We search 14 crystals that contain tellurium for a bulk modulus of 52.6 GPa, allowing a tolerance of 3.0 GPa. Each candidate is treated individually with MACE at the MACE-MPA-0 level.

Previously calculated values of the mean nearest-neighbour distance are available for all candidates and are reported in the table that follows.

| candidate | structure | mean nearest-neighbour distance (Å) |
|---|---|---|
| ZrSnTe | P4/nmm | 3.006 |
| Al2CuAgTe4 | I-42m | 2.645 |
| MgSnPb2Te4 | P2/m | 3.137 |
| OsMoTe2Se2 | P2/m | 2.557 |
| Cs2K3NaTeO2 | P-4m2 | 2.720 |
| LaBiTeO2 | I4mm | 2.584 |
| Ga3CuP2Te2 | P-4m2 | 2.468 |
| Ba3Zn3AsPTeO14 | P3 | 1.898 |
| Pd4Te5S3 | R3 | 2.578 |
| LaInTeO | R3m | 2.671 |
| Mg3Zn3TeSe3S2 | Pm | 2.477 |
| Sr2ZnTeO6 | Fm-3m | 2.142 |
| Zn2CdTe2Se | Cm | 2.599 |
| InTe | Pnnm | 2.875 |

Within crystals that contain tellurium, a larger mean nearest-neighbour distance has mostly been found together with a lower bulk modulus in previous results, and this observation informs which candidate is examined next. The search starts with Sr2ZnTeO6, which gives 120.1 GPa. This result is too high, so a crystal with a larger mean nearest-neighbour distance is chosen next: InTe, with a mean nearest-neighbour distance of 2.875 Å. It gives 18.9 GPa. A linear estimate from the two most recent results suggests a mean nearest-neighbour distance of approximately 2.631 Å. The nearest remaining candidate is Al2CuAgTe4, with 2.645 Å, which yields 43.3 GPa. A linear estimate places the target at a mean nearest-neighbour distance of about 2.557 Å. Among the candidates still available, OsMoTe2Se2 (2.557 Å) lies nearest and returns 92.2 GPa. From a straight line through the last two results, a mean nearest-neighbour distance of about 2.628 Å is expected to meet the target. The remaining candidate nearest to this is Zn2CdTe2Se, at 2.599 Å, giving 43.8 GPa. This result is too low, so a crystal with a smaller mean nearest-neighbour distance is chosen next: Pd4Te5S3, with a mean nearest-neighbour distance of 2.578 Å. It gives 54.7 GPa. Accordingly, this is the crystal in question, and the search ends here.